Matching a required density within crystals of space group P-62m that contain arsenic

This search targets a density of 5.96 g/cm³, within 0.10 g/cm³, among 9 crystals of space group P-62m that contain arsenic. Each candidate is calculated separately with PBE in VASP. The mean atomic mass of each candidate is already known and listed below.

\begin{tabular}{lr}
\hline
candidate & mean atomic mass (u) \\
\hline
ScAl2As3 & 54 \\
SiAs5 & 67 \\
As5S & 68 \\
Ca4As3 & 55 \\
Ga2BAs3 & 63 \\
Sn5As3 & 102 \\
Al5As & 35 \\
BAs5 & 64 \\
Sc2As3Se3 & 69 \\
\hline
\end{tabular}

Among crystals of space group P-62m that contain arsenic, previous calculations indicate that those with a higher mean atomic mass tend to have a higher density. The search uses this trend.

We start with ScAl2As3, which gives 4.58 g/cm³.

To raise the result, the search moves to a higher mean atomic mass with Sc2As3Se3 (69 u), which gives 5.03 g/cm³.

Drawing a straight line through the last two results suggests a mean atomic mass near 100 u. The nearest remaining candidate is Sn5As3 (102 u), giving 6.63 g/cm³.

Within the candidate set, the search yields no hit. The expected mean atomic mass of the wanted crystal, inferred from the results and the guiding rule, lies between 69 u and 102 u. No untried candidate falls in this range. The closest computed value is 6.63 g/cm³, for Sn5As3.